## Finding the biaxial strain in the (0001) plane that gives GaInS2 (P6_3mc) the wanted band gap

I am looking for the biaxial strain in the (0001) plane at which the band gap of GaInS2 (P6_3mc) comes to 0.768 eV (within 0.040 eV), using LDA in CP2K. The crystal structures used here had already been relaxed with r2SCAN+D3(BJ) before I ran these calculations. My runs are restricted to -1.5, 0, +1.5 and +3 %.

My first calculation was at +3 %. The result is 0.269 eV. First run: extreme setting, value too low. Remaining settings lie on one side. Run at +1.5 % gives 0.475 eV. From a straight line through the two most recent points, the target should be near -0.6 %. Running at 0 %, the closest available setting, gives 0.768 eV. This is within the tolerance, so I stopped the search after three runs.